For Yb2SO (P4/mmm), runs with PBE in the unnamed code were used to locate the biaxial strain in the (001) plane that gives a strain normal to the plane of 0.487 % ± 0.050 %. The search is restricted to the computed settings, namely -2, -1, +1 and +2 %.

The run at +1 %, the first of the series, gives -0.242 %. As a crystal that is stretched in a plane usually gets thinner across it, and the value obtained so far was too low, the search continued with -1 %. The result was 0.247 %. A straight line through the last two runs reaches the target at about -2.0 %. The nearest available setting is -2 %, which gives 0.492 %. With this result the target of 0.487 % is met within the tolerance, and the search ends.